Which of 15 crystals of space group Pm has a maximum zone-centre phonon frequency without LO shift of 275 cm⁻¹, to within 20 cm⁻¹? The maximum zone-centre phonon frequency without LO shift is calculated with MACE-MPA-0 in MACE, one candidate at a time. Earlier calculations give the volume per atom of each candidate, as listed below.

| candidate | volume per atom (Å³) |
|---|---|
| Nb3Ir4WSi4 | 14.718 |
| Co3Ni3Si2Ge | 11.475 |
| TiTaWN3 | 10.153 |
| Ge2BiSb3Te8 | 30.880 |
| GaB2AsN4 | 9.172 |
| ZnSnS2 | 24.218 |
| Zr2HfTiSi4 | 16.780 |
| CoIr3Si4 | 13.788 |
| CrMoBiSb3 | 24.148 |
| NbMo2CN2 | 11.143 |
| Hf2GeN4 | 14.956 |
| HfTaSiGe | 16.655 |
| Ti3Ta2WSi2 | 15.838 |
| Ce2LuYO6 | 14.410 |
| TiAl3N4 | 11.038 |

In earlier results for crystals of space group Pm, the maximum zone-centre phonon frequency without LO shift was mostly lower where the volume per atom was larger. This rule, limited to crystals of space group Pm, informs the selection. Ge2BiSb3Te8 is calculated first and gives 145 cm⁻¹. Below the target, so the search moves to a smaller volume per atom. ZnSnS2, with 24.218 Å³, gives 282 cm⁻¹. This is the crystal in question, and the search ends.